Which of 12 crystals of space group R3m that contain arsenic has a transverse speed of sound of 2.903 km/s, within 0.070 km/s? This was determined by calculating the transverse speed of sound of one candidate at a time in UPET with PET-OMat-S+D3(BJ). For each candidate, the mean atomic mass is already available:

```
candidate     mean atomic mass (u)
Al3In2AsP4                    50.9
Al4As3P                       45.5
In7Sb3As4                    104.9
Ga2In3Sb2As3                  95.2
B4AsP3                        26.4
AlIn3Sb3As                   101.5
Sc4CdAs4S                     62.4
Ga4InSbAs4                    81.5
GaInBiAs                     117.1
Al7Sb3As4                     61.0
Mg2AsI                        62.6
Ga7Sb3As4                     82.4
```

The choice was guided by a trend seen in earlier results for crystals of space group R3m that contain arsenic: a higher mean atomic mass mostly comes with a lower transverse speed of sound.

1. For Sc4CdAs4S, taken as the first candidate, 1.021 km/s is obtained.
2. Too low a value is obtained, so the search moves to a lower mean atomic mass. B4AsP3, at 26.4 u, gives 6.262 km/s.
3. The linear estimate based on the last two points gives a mean atomic mass of about 49.5 u. Among the candidates not yet calculated, Al3In2AsP4 is closest at 50.9 u. It gives 3.148 km/s.
4. To bring the result down, Al7Sb3As4 was tried, having a higher mean atomic mass of 61.0 u. It gives 2.869 km/s.

This crystal is thus the one that was sought, found after four runs.